Searching crystals of space group P-4m2 for a target lattice parameter a

This section describes a search over 8 crystals of space group P-4m2. The target is a lattice parameter a of 3.262 Å, with a tolerance of 0.020 Å, and each lattice parameter a is computed with PBE+rVV10L in VASP 6.6.1, one candidate at a time. The mean atomic mass is known beforehand for all candidates and is given in the following table.

| candidate | mean atomic mass (u) |
|---|---|
| LuSbN2F2 | 60 |
| In2AsP | 84 |
| MgZnO2 | 30 |
| ZrHfO4 | 56 |
| ZnGeAs2 | 72 |
| HfSnO4 | 60 |
| LuNbO4 | 55 |
| Li2MnCoP2 | 32 |

Earlier results for crystals of space group P-4m2 show that those with a higher mean atomic mass mostly also have a larger lattice parameter a. We used this to guide the choice of candidates.

We start with Li2MnCoP2, which gives 3.692 Å. The result is above the target. We therefore pick MgZnO2, whose mean atomic mass is lower at 30 u, and obtain 3.275 Å. MgZnO2 gives 3.275 Å and meets the target after two runs.